At which biaxial strain in the (001) plane does the band gap of LiCrO2 (C2/m) reach 1.266 eV, within 0.010 eV? We answer this with PBEsol calculations in Quantum ESPRESSO 7.5. The accessible settings are restricted to -1.5, -0.75, 0, +0.75 and +1.5 %.

At -0.75 %, the initial calculation yields 1.154 eV.
The value is too low. To learn which way to move, a second run at 0 % is made, giving 1.211 eV.
A linear estimate from the last two points places the target near +0.72 %. We run the closest setting, +0.75 %, and obtain 1.267 eV.
No further adjustment is required, as this result meets the tolerance.